## Search among crystals that contain titanium for a crystal with a prescribed formation energy

Among 12 crystals that contain titanium, we searched for one with a formation energy of −0.35 eV/atom, within 0.04 eV/atom, calculating one candidate at a time with UPET 0.3.1 at the PET-OMat-S level. The mean nearest-neighbour distance of each candidate is known from earlier calculations and is listed in the following table.

\begin{tabular}{lr}
\hline
candidate & mean nearest-neighbour distance (Å) \\
\hline
TiNbVN3 (Imm2) & 2.097 \\
TiZnCu2S4 (I-4) & 2.313 \\
Ti3Nb3Al2C4 (P-3m1) & 2.273 \\
Ti4V2CN (P-3m1) & 2.278 \\
TiBeCo2 (Heusler) & 2.418 \\
TiReSnTe6 (Cm) & 2.773 \\
Ti2TaN3 (R32) & 2.175 \\
TiTaNbAl9 (Fmm2) & 2.705 \\
TiAu (CsCl type) & 2.831 \\
Ti2SiSn (Pmmm) & 2.751 \\
ZrTi2PdSi4 (Pmmm) & 2.593 \\
TiAl3 (Pmm2) & 2.783 \\
\hline
\end{tabular}

Earlier results for crystals that contain titanium show that those with a larger mean nearest-neighbour distance mostly have a higher formation energy. This guides the choice among the candidates.

The first candidate is TiBeCo2, with a calculated formation energy of −0.44 eV/atom. Being too low, this led us to a candidate with a larger mean nearest-neighbour distance, namely ZrTi2PdSi4 (2.593 Å), for which the calculation gives −0.46 eV/atom. The value for ZrTi2PdSi4 departs further from the target, against the expected trend, so the mean nearest-neighbour distance is evidently not the only factor. As the result is too low, TiTaNbAl9 was taken next because of its larger mean nearest-neighbour distance, 2.705 Å, and it gives −0.38 eV/atom. The search therefore ends with this crystal, which is the one that was sought.